### Finding the thickness of a film with (001) faces that gives NaBr (rock salt) a chosen minimum direct gap

This example asks at which thickness of a film with (001) faces the minimum direct gap of NaBr (rock salt) equals 4.165 eV, to within 0.009 eV. We answer it by calculations in Quantum ESPRESSO 7.5 with PBEsol. Calculations are available only at the following settings: 5.9, 8.9, 11.8 and 14.8 Å.

A first run at 5.9 Å yields 4.353 eV. Since the first run already sat at one end of the range of settings and its value was too high, the remaining candidates all lie on one side of it. Of these, 11.8 Å comes next, and it gives 4.202 eV.

We are closer now, though not yet there, so we go on in the same direction to 14.8 Å. This gives 4.167 eV. This is within the tolerance of the target, so the search ends here.

The following table gathers every run from this section, in the order in which it was performed.

| thickness (Å) | minimum direct gap (eV) |
|---|---|
| 5.9 | 4.353 |
| 11.8 | 4.202 |
| 14.8 | 4.167 |